Finding a crystal with a chosen band gap among crystals of space group I-42d

Question: which of 9 crystals of space group I-42d reaches a band gap of 2.131 eV, within 0.100 eV? I answer it one calculation at a time, with PBEsol in FLEUR. The structures were relaxed beforehand with r2SCAN.

I already have the mean atomic mass for each candidate. It is listed here:

```
candidate  mean atomic mass (u)
Sn3Bi                    141.28
InSn3                    117.74
LiInTe2                   94.24
MgSiN2                    20.10
HfGe2N4                   54.25
TlAgS2                    94.09
AlCuSe2                   62.12
AlCuS2                    38.66
InAlSb2                   96.33
```

Among crystals of space group I-42d, a higher mean atomic mass has mostly gone with a smaller band gap in earlier results. This guides my choice.

I start with Sn3Bi. Its band gap comes out at 0.000 eV.

Below target. The next choice is AlCuSe2, with a lower mean atomic mass of 62.12 u, giving 0.918 eV.

That is below the target. Next is MgSiN2, with a lower mean atomic mass of 20.10 u. Result: 3.356 eV.

A straight line through the last two results puts the target at a mean atomic mass of about 41.21 u. Of those left, AlCuS2 comes nearest, at 38.66 u. It gives 1.706 eV.

I made four runs in total and found nothing. Judging by those results and the search rule, the wanted mean atomic mass lies between 20.10 u and 38.66 u. I have no untried candidate there. The closest I got was 1.706 eV, for AlCuS2.